Candidate selection for a required minimum optical phonon frequency among crystals of space group Imm2

We require a crystal, from 9 crystals of space group Imm2, whose minimum optical phonon frequency is 104 cm⁻¹ (tolerance 2 cm⁻¹). Each candidate is calculated in turn with SIESTA at the PBE level. Values of volume per atom from earlier calculations are available for all candidates and are given here.

| candidate | volume per atom (Å³) |
|---|---|
| Sr2Ca2Bi2O | 29.93 |
| Al2GaSb2As | 28.27 |
| CdHg2Te2S | 33.16 |
| AlIn2N3 | 14.23 |
| ScNbFe2Mo2 | 15.42 |
| Mg3TeSeS | 28.36 |
| Si5Sn | 22.98 |
| Sr2Ca2Sb2O | 28.78 |
| NaNO2 | 13.98 |

Past results for crystals of space group Imm2 suggest that a larger volume per atom mostly means a lower minimum optical phonon frequency, and this is used to guide the search.

The first candidate is CdHg2Te2S, with a minimum optical phonon frequency of 20 cm⁻¹. This is below the target, so a crystal with a smaller volume per atom was chosen next: AlIn2N3, whose volume per atom is 14.23 Å³. It gives 104 cm⁻¹. This crystal fits the target, and the search stops here.